### Dependence of the mean nearest-neighbour distance of WSeS (P-6m2) on biaxial strain in the (0001) plane

The aim was to find the biaxial strain in the (0001) plane that brings the mean nearest-neighbour distance of WSeS (P-6m2) to 2.461 Å, within 0.001 Å. The calculations used GFN1-xTB in tblite. Runs can be performed at -1, 0, +1 and +2 %, and at no other setting.

The first run, at 0 %, gave 2.467 Å.
So far the result is too high. It is known that stretching a crystal usually moves its atoms apart. The search therefore moves to −1 %. There the value is 2.461 Å.
This lies within the tolerance of the target value. No further runs are needed.